Using MACE with MACE-MPA-0, we locate the biaxial strain in the (0001) plane at which ZrNbN2 (P-6m2) reaches a strain normal to the plane of -0.704 % to within 0.070 %. The available settings are limited to -1, -0.5, +0.5 and +1 %.

We start at -1 % and obtain 0.763 %. So far the result is too high. From physics, a crystal that is stretched in a plane usually gets thinner across it. This points to +0.5 %, and the run gives -0.361 %. From a straight line through the two most recent runs, the target lies at roughly +0.96 %. At +1 %, the closest available setting, we find -0.709 %. The result meets the target of -0.704 % within the tolerance, so the search stops after three runs.